### Crystals that contain tungsten: looking for a chosen density of states near the Fermi level

This search covers 11 crystals that contain tungsten. The goal is a density of states near the Fermi level of 0.372 states/eV per atom within 0.020 states/eV per atom, and we calculate candidates one at a time using revTPSS in VASP 6.6.1. Before these calculations, all structures were relaxed with r2SCAN. The following table gives the known mean atomic mass of each candidate.

| candidate | structure | mean atomic mass (u) |
|---|---|---|
| AgW3 | Cu3Au type | 164.85 |
| AlW | Cmmm | 105.41 |
| HfTa2W2C5 | C2/m | 96.81 |
| HfWC2 | P-6m2 | 96.59 |
| Pt2WMo | Pm | 167.49 |
| Ta2NbW2C5 | C2/m | 88.25 |
| WMoO5 | I4mm | 51.40 |
| Ti2TaAl2W3 | C2 | 110.27 |
| NbWSiC | Pmm2 | 79.21 |
| TaWMo2C4 | P3m1 | 75.59 |
| Ta2W3N5 | Cm | 98.35 |

For crystals that contain tungsten, earlier calculations suggest that the mean atomic mass and the density of states near the Fermi level tend to rise together: a higher mean atomic mass mostly means a higher density of states near the Fermi level. That guides which candidate to try. To start, we calculate Ti2TaAl2W3 and get 1.089 states/eV per atom. The value lies above the target, and WMoO5, whose mean atomic mass of 51.40 u is lower, is tried next. The result is 0.377 states/eV per atom. With that, the crystal we were after is found, after two runs.